**Finding the share of S replaced by O that gives Zn2AlAgS4 (I-42m) a chosen lattice parameter c**

For Zn2AlAgS4 (I-42m), we look for the share of S replaced by O that gives a lattice parameter c of 8.45 Å within 0.10 Å. The lattice parameter c is calculated with LDA, using CP2K 2026.2. For this question, the set of allowed settings is fixed: 0, 25, 50, 75 and 100 %.

The first setting tried is 75 %, which gives 8.74 Å.

The value is above the target. With only one run we cannot tell which way to move, so we try 25 %. The result is 10.01 Å.

Since the result moved the wrong way, we change direction and run at 100 %. The result is 8.39 Å.

This result is within the tolerance, and the search ends after three runs.

If we interpolate between the runs, the setting for exactly 8.45 Å is about 95.7 %.